The goal is a mean nearest-neighbour distance of 1.914 Å for Si3C2 (Cm), within 0.002 Å, by adjusting the share of Si replaced by Ge. The runs below were done with PET-OMAD-S in UPET 0.3.1. The set of settings is fixed at 0, 16.7, 66.7, 83.3 and 100 %, and runs outside that set are not possible.

The first calculation is at 0 % and yields 1.848 Å. At an end of the range, the first value was too low. There is nothing further out to try, so the search steps inward to 16.7 %, where the value is 1.867 Å. Drawing a straight line through the last two points puts the target near 58 %. I used 66.7 %, the closest available setting, and got 1.914 Å. That is within tolerance of the target, so the search stops here.